Search over strain along [100] under uniaxial stress for a target density of HfVO4 (Cmmm)

The task was to determine at which strain along [100] under uniaxial stress HfVO4 (Cmmm) has a density of 7.385 g/cm³ to within 0.005 g/cm³. I answered it with PBEsol runs in VASP 6.6.1. Only the settings -0.8, 0, +0.8 and +1.6 % are open to me for calculations.

Starting point: 0 %, result 7.356 g/cm³. The value so far is too low. Since stretching a crystal usually lowers its density, I moved to -0.8 %, which gave 7.388 g/cm³. The result lies within the tolerance of the target, so no further runs are needed. The exact target of 7.385 g/cm³ corresponds to roughly -0.725 %, interpolated between the runs.